The question to be answered is at which strain along [0001] under uniaxial stress the volume per atom of Si7GeC8 (P3m1) reaches 10.452 Å³, within 0.010 Å³. It is answered by calculations with PBEsol in VASP. The settings at which a calculation may be performed are restricted to -1, 0, +1 and +2 %.

The search is begun at 0 %, where 10.537 Å³ is found. The next setting is fixed by the observation that stretching a crystal usually gives it more volume. As the present value is too high, the run is made at -1 %. It gives 10.452 Å³. The required value, 10.452 Å³, is reproduced within the tolerance, and the search is concluded.